**Finding the share of In replaced by Ga at which InP (zinc blende) reaches a target mean nearest-neighbour distance**

We want the share of In replaced by Ga at which InP (zinc blende) has a mean nearest-neighbour distance of 2.42 Å. A tolerance of 0.01 Å is allowed. The runs use PBEsol in the unnamed plane-wave code. The setting is limited to a fixed set. It can take 0, 25, 50, 75 and 100 %, and nothing in between.

At 0 %, the first run gives 2.55 Å. The first run used the setting at one end of the range, and its value came out too high. Only settings on one side remain, so 25 % is next. It gives 2.44 Å. Right direction, too short a step. Next run: 50 %. Result: 2.42 Å. This meets the target of 2.42 Å. The search took three runs.